At what biaxial strain in the (11-20) plane does VPbS2 (P6_3/mmc) have a density of 6.81 g/cm³, within 0.02 g/cm³? PET-MAD-S 1.6 runs in UPET 0.3.1 are used to find out. The available settings are -3, -2, -1 and 0 %, and nothing in between can be run.

The first run, at 0 %, gives 6.61 g/cm³.

So far the result is too low, and stretching a crystal usually lowers its density. That points to -2 %, which gives 6.82 g/cm³.

Here the search ends, since the result is within the tolerance.